### Locating the biaxial strain in the (111) plane that yields a desired volume per atom for Ni3Pt (Cu3Au type)

The aim is a volume per atom of 12.434 Å³ (tolerance 0.030 Å³) for Ni3Pt (Cu3Au type), to be reached by varying the biaxial strain in the (111) plane. Calculations use MACE-MPA-0 in MACE 0.3.16. The accessible settings are restricted to -1, 0, +1 and +2 %.

At 0 %, the initial calculation yields 12.212 Å³. The value obtained so far is too low. It is known that stretching a crystal usually gives it more volume, so the search moves to +1 % and obtains 12.373 Å³.

The step was too small, though correctly directed. The next run, at +2 %, gives 12.534 Å³. No available setting meets the tolerance. The target 12.434 Å³ falls between the results for +1 % and +2 %, of which +1 % comes closest at 12.373 Å³, and a straight line between them reaches the target near +1.4 %.